Screening crystals that contain lutetium for a given band gap

Here is how I searched 12 crystals that contain lutetium for a band gap of 3.44 eV, to within 0.20 eV. Each candidate was calculated separately with PBE in the unnamed plane-wave code.

For each candidate, the mean nearest-neighbour distance is known from calculations done before:

\begin{tabular}{lrr}
\hline
candidate & structure & mean nearest-neighbour distance (Å) \\
\hline
KLuTi2O6 & Amm2 & 2.00 \\
LuGa5Co & P4/mmm & 2.60 \\
LuHS & P4/nmm & 2.44 \\
LuClO & P4/nmm & 2.47 \\
LuPO4 & I4\_1/amd & 1.68 \\
LuZrAu3Pt & Cm & 2.86 \\
Lu4NbGaO10 & Cc & 1.96 \\
Lu4NbAlO10 & Cc & 1.94 \\
Lu3ScAl2Ga2O12 & R3 & 1.98 \\
Lu2Ga8Pd & P4/mmm & 2.78 \\
LuSc2AlO6 & R3 & 2.01 \\
NaLuTi2O6 & Amm2 & 1.96 \\
\hline
\end{tabular}

For crystals that contain lutetium, previous results suggest that a larger mean nearest-neighbour distance tends to mean a smaller band gap, and I picked candidates accordingly. I began with LuHS and found a band gap of 0.43 eV. Too low. Next I took Lu4NbAlO10, whose mean nearest-neighbour distance is smaller (1.94 Å), and got 3.54 eV. So this one fits, and I did not need to look further.